To find a crystal among 11 crystals of space group R-3c with a minimum direct gap of 3.93 eV (within 0.10 eV), candidates were calculated one after another at the RPBE level using SIESTA. The crystal structures used in these calculations had previously been relaxed at the PBEsol level. The previously known mean atomic masses of the candidates are collected in the following table.

```
candidate  mean atomic mass (u)
MgCO3                     16.86
CdCO3                     34.48
TaCuO3                    58.50
Al2O3                     20.39
LiNbO3                    29.57
Cs6Cl4O                   86.84
Ga2O3                     37.49
LiAsO3                    25.97
ZnCO3                     25.08
LaGaO3                    51.33
YAlO3                     32.78
```

Since earlier results for crystals of space group R-3c show that a higher mean atomic mass mostly goes with a smaller minimum direct gap, the candidates are chosen with this in mind.

We began with Al2O3, whose minimum direct gap comes out as 6.18 eV. The value lies above the target, and the next candidate, LaGaO3, has a higher mean atomic mass of 51.33 u. It yields 3.96 eV. The search therefore ends with this crystal, which is the one that was sought.